A crystal is sought among 12 crystals with the antifluorite structure whose minimum optical phonon frequency lies within 7.0 cm⁻¹ of 250.8 cm⁻¹. The candidates are calculated in turn with LDA, run in SIESTA.

For all candidates the mean atomic mass is known in advance:

```
candidate  mean atomic mass (u)
Ni2Si                      48.5
Li2O                       10.0
In2Cd                     114.0
Al2Pt                      83.0
Zn2Si                      52.9
Ga2Pd                      82.0
Na2O                       20.7
Mg2Cu                      37.4
Mg2Ni                      35.8
Co2P                       49.6
Pd2Si                      80.3
Mg2Pd                      51.7
```

For crystals with the antifluorite structure, earlier results suggest that a higher mean atomic mass usually comes with a lower minimum optical phonon frequency, so the choice follows that trend.

1. The search begins with Li2O, and the result is 477.6 cm⁻¹.
2. Since the value exceeds the target, we turn to a crystal with a higher mean atomic mass, Ga2Pd (82.0 u). Its result is 168.4 cm⁻¹.
3. Linear estimate from the last two results: the target should lie at a mean atomic mass near 62.8 u. The closest remaining candidate is Zn2Si, with 52.9 u. Its result is 155.2 cm⁻¹.
4. The result for Zn2Si departs from the expected trend and takes the value away from the target, so the mean atomic mass cannot be all that matters. The search continues. Since the value falls short of the target, we turn to a crystal with a lower mean atomic mass, Na2O (20.7 u). Its result is 255.4 cm⁻¹.

With a result this close to 250.8 cm⁻¹, this crystal is the one looked for, and the search is complete.